This work finds, by WC calculations with FLEUR MaX-R8.1, the biaxial strain in the (110) plane for which the minimum direct gap of Rb2SnBr6 (Fm-3m) equals 1.161 eV to within 0.006 eV. Before the present calculations, each structure was relaxed with PBEsol. Runs are available at -1.5, 0, +1.5 and +3 % and at no intermediate values.

We start at +1.5 % and obtain 1.139 eV. The value falls short of the target. Since a single run gives no direction, we try -1.5 % next, obtaining 1.036 eV. Since the previous step moved away from the target, the search turns to +3 %, yielding 1.162 eV. Reaching 1.162 eV at +3 %, the calculation meets the target. By interpolation, a value of exactly 1.161 eV lies at about +2.93 %.